**Adjusting biaxial strain in the (111) plane to obtain a given maximum zone-centre phonon frequency without LO shift for Si (diamond)**

The question is at which biaxial strain in the (111) plane the maximum zone-centre phonon frequency without LO shift of Si (diamond) reaches 505 cm⁻¹, within 1 cm⁻¹. I answer it with r2SCAN calculations in VASP. I can run the calculations only at the following settings: 0, +1.5, +3 and +4.5 %.

I begin with a run at +1.5 % and obtain 512 cm⁻¹.

The result exceeds the target. To see which way to move, I make a second run at +4.5 %, which gives 505 cm⁻¹. This is within the tolerance, so I stop here.